Which pressure gives B2TeS2 (I4_1md) a lattice parameter a of 6.2066 Å? A result within 0.0060 Å counts as a hit. Runs are made with PBE in VASP. The calculations can be done only at 0, 1.5, 3 and 4.5 GPa.

We start at 0 GPa. The result is 6.2518 Å. The last result was too high. The next step follows from the fact that pressure usually shortens the lattice parameters. We therefore try 1.5 GPa. The run gives 6.2083 Å. The result agrees with 6.2066 Å within the tolerance. The search ends after two runs.